Finding a target maximum zone-centre phonon frequency without LO shift among crystals that contain nitrogen

Target: a maximum zone-centre phonon frequency without LO shift of 1230 cm⁻¹ ± 100 cm⁻¹, among 11 crystals that contain nitrogen. Each maximum zone-centre phonon frequency without LO shift is calculated individually with rVV10 in the unnamed code.

Previous calculations provide the mean nearest-neighbour distance of every candidate, as listed below.

```
candidate    structure  mean nearest-neighbour distance (Å)
H2C9S2Br2N2        P-1                                1.402
InBN2             Pmma                                1.613
Te2H3C4NO          P-1                                1.379
HgH4C3NF2          P-1                                1.439
BSbN2             Pmma                                1.624
GaB2PN2             Cm                                1.613
H4C9N2O           C2/m                                1.211
H2C9S2I2N2         P-1                                1.427
B6SbN5             R32                                1.552
Sn4NClF4            Cm                                2.197
Pb4NClF4            Cm                                2.333
```

The choice of candidate follows a trend seen in earlier results for crystals that contain nitrogen: a larger mean nearest-neighbour distance mostly comes with a lower maximum zone-centre phonon frequency without LO shift.

The search begins with Sn4NClF4, whose maximum zone-centre phonon frequency without LO shift is 644 cm⁻¹. Too low. The next candidate, BSbN2, has a smaller mean nearest-neighbour distance of 1.624 Å and gives 1052 cm⁻¹. Joining the last two results by a straight line gives a mean nearest-neighbour distance of about 1.374 Å. Te2H3C4NO, with 1.379 Å, is nearest among those left and yields 3055 cm⁻¹. The result is above the target. We move to a larger mean nearest-neighbour distance and try InBN2 (1.613 Å), which gives 1271 cm⁻¹. With this result, the sought crystal is found and the search is complete.